The aim is to find the biaxial strain in the (0001) plane at which the in-plane stress of HfCd2 (P6_3/mmc) reaches 2.098 GPa, within 0.400 GPa. This is determined with PET-MAD-S 1.6 calculations in UPET 0.3.1. Runs are available at -2, -1, +1 and +2 % and at no intermediate or further settings.

The first run, at -2 %, gives -4.867 GPa. It is known that more stretching needs more tensile stress. With the current value too low, this points to -1 % as the next setting. The run gave -2.310 GPa. A straight line through the last two runs reaches the target at about +0.7 %. The nearest available setting is +1 %, which gives 1.984 GPa. This meets the target within the tolerance. The search stops here, with three runs made in total.